### Search for a target mean nearest-neighbour distance among crystals of three elements

Among 10 crystals of three elements, one with a mean nearest-neighbour distance of 3.4269 Å within 0.0400 Å is sought. Each candidate is calculated separately using PBE in VASP 6.6.1. The mean atomic mass of each candidate is already known and is listed below.

```
candidate  structure  mean atomic mass (u)
PbIF          P4/nmm                   118
ZrSi2N4       P2_1/m                    29
Zr4Hf3N7        C2/m                    71
ZnSO4           Pnma                    27
HfRuN2         P-3m1                    77
Mn3Fe3Pt2      P-4m2                    90
CaLa2Hf        P-3m1                   124
Cd2CuAg       P4/mmm                    99
Na3Li2Cl5       C2/m                    26
Mg5ZnS6         Cmmm                    32
```

Earlier results for crystals of three elements show that those with a higher mean atomic mass mostly have a larger mean nearest-neighbour distance. This was used to guide the choice. For the first candidate, ZrSi2N4, the result is 1.7900 Å. Because the result is too low, CaLa2Hf is calculated next, as its mean atomic mass of 124 u is higher. It gives 3.4178 Å. The result matches the target of 3.4269 Å, so this is the crystal sought. The search took two runs.